**Adjusting the biaxial strain in the (100) plane to reach a required mean nearest-neighbour distance of AlGa5As2P4 (Cm)**

A mean nearest-neighbour distance of 2.3573 Å, within 0.0020 Å, is targeted for AlGa5As2P4 (Cm) by varying the biaxial strain in the (100) plane. All runs were made in VASP with PBEsol. Calculations can be carried out at -4.5, -3, -1.5 and 0 % only.

The initial run was done at -3 % and yields 2.3465 Å.

The value so far is too low. Since stretching a crystal usually moves its atoms apart, the next run uses -1.5 %, which gives 2.3586 Å.

That lies within the tolerance, and no further runs were needed.